At which biaxial strain in the (010) plane does the mean nearest-neighbour distance of CoSb2 (Pnnm) come to 2.5146 Å, within 0.0020 Å? The following runs with PBEsol in VASP 6.6.1 settle this. The workflow can run calculations only at -3, -2, -1 and 0 %.

The first run, at -3 %, gives 2.4818 Å.
The current value is too low. Since stretching a crystal usually moves its atoms apart, the next setting has to lie on the side that corrects this, which is -2 %. It gives 2.4951 Å.
From a straight line through the last two points, the target should lie near -0.5 %. The nearest setting we can use is -1 %, and it gives 2.5090 Å.
That step helped but did not reach the target. A run further on, at 0 %, gives 2.5155 Å.
This meets the target within the tolerance, and the search is complete after four runs.
Interpolating between the runs, the value would be exactly 2.5146 Å at about -0.14 %.

The runs from this workflow are gathered in the table below, in the order of execution.

| strain (%) | mean nearest-neighbour distance (Å) |
|---|---|
| -3 | 2.4818 |
| -2 | 2.4951 |
| -1 | 2.5090 |
| 0 | 2.5155 |